At which biaxial strain in the (100) plane does the volume per atom of Ni5Ge3 (C2/c) reach 11.759 Å³, within 0.020 Å³? Calculations with PBEsol in GPAW answer this. Runs are possible only at -3, -2, -1 and 0 %.

A first calculation at -3 % yields 11.662 Å³. So far the value is too low. It is known that stretching a crystal usually gives it more volume. This points to -2 % as the next setting. The result is 11.772 Å³.

This is within the tolerance. The search ends. Interpolated between the runs, the setting for exactly 11.759 Å³ is about -2.12 %.